Which of 9 crystals of space group R3m has an effective electron mass of 0.81 mₑ, within 0.02 mₑ? The effective electron mass is calculated with r2SCAN in VASP, one candidate at a time.

The minimum direct gap of each candidate, known from earlier calculations:

```
candidate	minimum direct gap (eV)
CuSiPS	1.2
Zn5Te3Se2	1.0
Zn2Cd3Se2S3	1.2
MgZnCd2Se4	1.5
Zn3BeTe4	2.1
MgSc2O4	3.8
Sc2AlGa2N5	2.6
Sc2In2BN5	1.8
Al5AsP3N	0.4
```

Earlier results for crystals of space group R3m show that those with a larger minimum direct gap mostly have a larger effective electron mass. This guides the choice here.

Calculated first, Al5AsP3N has an effective electron mass of 0.23 mₑ. Too low. Next comes Sc2AlGa2N5, with a larger minimum direct gap of 2.6 eV, giving 0.52 mₑ. That is too low, so a crystal with a larger minimum direct gap is next: MgSc2O4, at 3.8 eV. It gives 0.81 mₑ. The match to 0.81 mₑ identifies this crystal as the one sought. Three runs were made in all.